Tuning the volume per atom of In2Si2O7 (C2/m) by strain along [100] under uniaxial stress

The aim of this series is to determine at which strain along [100] under uniaxial stress the volume per atom of In2Si2O7 (C2/m) reaches 12.321 Å³, within 0.010 Å³. Calculations with PBE+D3 in CP2K 2026.2 are used to answer this. The runs are restricted to -2.4, -1.2, 0, +1.2 and +2.4 %, and no other settings are available.

The initial run was made at -2.4 % and produced 12.223 Å³. It is established that stretching a crystal usually gives it more volume. Given that the value so far is too low, the next setting to examine is 0 %, and its result is 12.326 Å³. This lies within the tolerance of the target, and the search is concluded after two runs. If the runs are interpolated, 12.321 Å³ exactly is expected at approximately -0.12 %.